Goal: find which of 10 crystals that contain aluminium has a formation energy of -0.398 eV/atom, within 0.020 eV/atom. The formation energy is calculated for one candidate at a time with LDA in SIESTA.

From earlier calculations, mean nearest-neighbour distance for each candidate is as follows.

| candidate | mean nearest-neighbour distance (Å) |
|---|---|
| LiAlSe2 (Pna2_1) | 2.41 |
| Al2Cu (antifluorite) | 2.46 |
| Al4GaAs5 (Imm2) | 2.44 |
| Ta3Al4Ni2 (C222) | 2.52 |
| AlGa2InAsP3 (Cm) | 2.39 |
| Al2Pb (CdI2 type) | 2.92 |
| AlGa4As3N2 (R3m) | 2.16 |
| Al3Ga2As3P2 (R3m) | 2.39 |
| GaAlP2 (R3m) | 2.35 |
| Al3Ga4As7 (P1) | 2.45 |

Guide for the choice: in earlier results for crystals that contain aluminium, mean nearest-neighbour distance and formation energy mostly rise together, a larger mean nearest-neighbour distance with a higher formation energy. The search begins with Al4GaAs5, whose formation energy is -0.466 eV/atom. To raise the result, the next crystal has a larger mean nearest-neighbour distance: Al2Cu, at 2.46 Å. Its calculation gives -0.164 eV/atom. The value lies above the target. A smaller mean nearest-neighbour distance is called for, and Al3Ga4As7, at 2.45 Å, gives -0.400 eV/atom. Close enough to -0.398 eV/atom, so this crystal is the one looked for.